Calculations with Quantum ESPRESSO, using PBEsol, are performed candidate by candidate in order to find which of 12 crystals that contain chromium has a minimum direct gap of 2.459 eV, within 0.060 eV.

The table below lists the volume per atom of each candidate, taken from calculations carried out previously.

```
candidate,structure,volume per atom (Å³)
ZnCr2O4,I4_1/amd,10.1
CrPb2O5,C2/m,16.0
MgCrO4,Cmcm,12.1
CrIn2O6,P-31m,11.1
MgCrO4,I4_1/amd,11.2
CaCrO4,I4_1/amd,13.5
CrIn6O12,R-3,11.9
La2CrO6,I-42m,15.5
CrBO3,R-3c,8.5
CrMoO6,Amm2,13.8
CrBeN2,P6_3/mmc,7.0
K3NaCr2O8,P-3m1,15.6
```

Which candidate to try is decided with reference to crystals that contain chromium, for which earlier work shows that a larger volume per atom is mostly accompanied by a larger minimum direct gap. We begin with CaCrO4, which gives 2.265 eV. To raise the result, a candidate with a larger volume per atom is needed, and CrMoO6 (13.8 Å³) is calculated next, giving 2.062 eV. With CrMoO6, the value has moved in the wrong direction, so factors other than the volume per atom must play a part. The search goes on. The next candidate, La2CrO6, has a larger volume per atom, namely 15.5 Å³, since the last result was too low. Its value is 2.512 eV. This is the crystal that was looked for, and no further candidates need be examined.